For TaMoSi3Ge (Amm2), we seek the biaxial strain in the (001) plane at which the strain normal to the plane equals -0.4 % within 0.1 %, using PET-OMAD-S calculations in UPET. For reference, the available settings are -1.5, -0.75, +0.75 and +1.5 %, and no others.

A first run is made at +1.5 %. The result is -0.7 %.

The value so far is too low. Since a crystal that is stretched in a plane usually gets thinner across it, the next run moves to +0.75 %, which gives -0.4 %.

That is close enough to the target of -0.4 %, and the search stops here.